To find the biaxial strain in the (001) plane for which the mean nearest-neighbour distance of NiSi2 (fluorite) is 2.350 Å (within 0.001 Å), I ran a series of PBE calculations in VASP. Only -1.5, 0, +1.5 and +3 % can be used as settings.

I started at 0 %, which gives 2.357 Å.

At this point the result was too high. It is known that stretching a crystal usually moves its atoms apart, so the next run used -1.5 % and gave 2.350 Å. This falls within the tolerance, which ends the search after two runs.